# GaAlP2 (P-4m2): biaxial strain in the (001) plane required for a target volume per atom

Calculations with MACE-MPA-0 in MACE 0.3.16 determine at which biaxial strain in the (001) plane the volume per atom of GaAlP2 (P-4m2) reaches 20.93 Å³ within 0.02 Å³. Computations were restricted to 0, +0.5, +1 and +1.5 %.

The calculation at +1 % comes first and gives 20.98 Å³. Because stretching a crystal usually gives it more volume, a value that is too high calls for 0 %. This gives 20.80 Å³. A linear estimate from the last two runs puts the target at about +0.72 %. The nearest setting available is +0.5 %, which gives 20.89 Å³. Neither +0.5 % nor +1 %, which are neighbours among the available settings, gives a result within tolerance, although the target 20.93 Å³ lies between their results. Of the two, +0.5 % is closer, with 20.89 Å³. A linear estimate places the target at about +0.72 %.

Below, each run is listed in the order in which it was carried out.

```
strain (%)  volume per atom (Å³)
1                          20.98
0                          20.80
0.5                        20.89
```